**Searching films that contain titanium for a target surface energy**

The aim was to find, among 8 films that contain titanium, a crystal with a surface energy of 0.885 J/m² within 0.040 J/m². Calculations used WC in SIESTA, one candidate after another. We list below the mean nearest-neighbour distance of each candidate. The values come from earlier calculations.

| candidate | crystal structure | film | mean nearest-neighbour distance (Å) |
|---|---|---|---|
| TiWO4(100) | I-4m2 | 7.7 Å | 1.89 |
| TiMoN(110) | I4_1md | 7.4 Å | 1.99 |
| TiPdSi2(010) | P2_1/m | 7.0 Å | 2.43 |
| TiSi(100) | Cmmm | 10.9 Å | 2.61 |
| TiAl2(001) | I4_1/amd | 18.1 Å | 2.72 |
| HfTiO4(100) | I-4m2 | 3.9 Å | 1.89 |
| TiO2(100) | rutile | 13.9 Å | 1.87 |
| Ti2O3(0001) | R-3c | 9.3 Å | 1.93 |

For films that contain titanium, earlier results show that the surface energy is mostly higher where the mean nearest-neighbour distance is larger. The search made use of this.

We began with Ti2O3(0001), which gives 1.967 J/m². To lower the result, we chose TiO2(100), whose mean nearest-neighbour distance is smaller (1.87 Å). This gives 0.889 J/m². Its value matches 0.885 J/m² within the tolerance, so this crystal is the one we looked for.